We want a crystal with an effective hole mass of 1.3 mₑ, within 0.1 mₑ, from a list of 11 crystals that contain germanium. Method: WC, program: SIESTA 5.4.2, one candidate per run. Before these calculations, all structures had been relaxed with PBEsol. The table below gives the minimum direct gap of each candidate, taken from earlier calculations.

```
candidate   structure  minimum direct gap (eV)
Ga2CdGeN4         I-4                      1.0
BaGe3SnO9       P-6c2                      3.0
SiGeO4         I4_1md                      2.8
Mg4SiGeO8        P3m1                      3.9
Y2SiGeO7           Cm                      4.5
Si4GeC5           R3m                      2.6
Ge2CO6             C2                      3.7
TiGe2SnO6        P4mm                      2.5
Si2GeSn3N8       Imm2                      0.9
K2GeAs2          Ibam                      0.9
Si3GeO8          C2/m                      3.7
```

Among crystals that contain germanium, a larger minimum direct gap mostly goes with a larger effective hole mass in earlier results. We use that to guide the choice. We started with BaGe3SnO9. Its effective hole mass comes out at 4.0 mₑ. Too high, so we chose Si2GeSn3N8, with a smaller minimum direct gap of 0.9 eV. It gives 0.8 mₑ. Going by a linear estimate, the target sits at a minimum direct gap of about 1.2 eV. We ran Ga2CdGeN4 (1.0 eV), the closest left, and got 0.3 mₑ. That went the wrong way for Ga2CdGeN4. Minimum direct gap clearly isn't the whole story, but the search goes on. Since the value is too low, a crystal with a larger minimum direct gap is chosen next. This is TiGe2SnO6, with 2.5 eV, and it gives 0.7 mₑ. Too low, so we chose SiGeO4, with a larger minimum direct gap of 2.8 eV. It gives 1.3 mₑ. This is the crystal we were looking for, found after five runs.